To identify which of 12 crystals of three elements reaches a minimum direct gap of 5.86 eV within 0.20 eV, the minimum direct gap is calculated candidate by candidate with GLLB-SC as implemented in GPAW. Prior to these calculations, the structures were relaxed with PBEsol.

The table below lists the known mean atomic mass of each candidate.

```
candidate                  mean atomic mass (u)
MgSiAs2 (Pna2_1)                           50.6
GaAlSb2 (R3m)                              85.1
Sc2InN3 (Immm)                             41.1
WBi2O6 (Cmce)                              77.5
Si3SnO8 (C2/m)                             27.6
Si3SnO8 (P2/m)                             27.6
PbTiO3 (cubic perovskite)                  60.6
ZnCd2Te3 (P3m1)                           112.2
NaTaO3 (R-3)                               50.4
AlIn2As3 (P3m1)                            80.2
Pb2SeS (P4/nmm)                           131.4
ScGaO3 (C2/m)                              32.5
```

Among crystals of three elements, a higher mean atomic mass has been found in earlier results to go mostly with a smaller minimum direct gap, and the selection was guided accordingly.

For GaAlSb2, the first crystal calculated, the minimum direct gap comes out as 0.69 eV. The result lies below the target. Accordingly, Si3SnO8 (C2/m), whose mean atomic mass of 27.6 u is lower, is calculated next and gives 5.98 eV. This crystal is therefore the one that was sought, and the search was concluded after two runs.